Target density of states near the Fermi level within films that contain tungsten

Which of 12 films that contain tungsten has a density of states near the Fermi level of 0.491 states/eV per atom within 0.030 states/eV per atom? Density of states near the Fermi level is calculated one candidate at a time with PBE in the unnamed plane-wave code. Each candidate's mean nearest-neighbour distance is already known from earlier calculations:

```
candidate       crystal structure                    film  mean nearest-neighbour distance (Å)
Nb2WCN2(11-20)               P3m1                   7.4 Å                                2.126
HfVWC3(11-20)                P3m1                   9.4 Å                                2.042
WMoSi4(100)                     –  9 Å, Mo at the surface                                2.541
WSiC2(11-20)               P6_3mc                   7.8 Å                                1.902
Co3W(0001)               P6_3/mmc                   4.1 Å                                2.390
TiWCN(11-20)                 P3m1                   5.8 Å                                2.044
WMoN(110)                    P2/m                   9.9 Å                                2.107
TaW2(10-10)             CdI2 type                  11.8 Å                                2.667
TaWSi2Ge2(100)               C2/m                  12.3 Å                                2.640
WN(11-20)                 WC type                   8.6 Å                                2.137
W2Si3Ge(010)                 Amm2                   4.6 Å                                2.570
W5Mo(010)                    Cmmm                   4.5 Å                                2.615
```

The search is guided by earlier results for films that contain tungsten: where the mean nearest-neighbour distance is larger, the density of states near the Fermi level is mostly higher as well.

First candidate: TaWSi2Ge2(100), 0.558 states/eV per atom.

The value is above the target, so the next candidate has a smaller mean nearest-neighbour distance. This is WMoSi4(100) (2.541 Å), which gives 0.479 states/eV per atom.

Close enough to 0.491 states/eV per atom, so this is the crystal sought.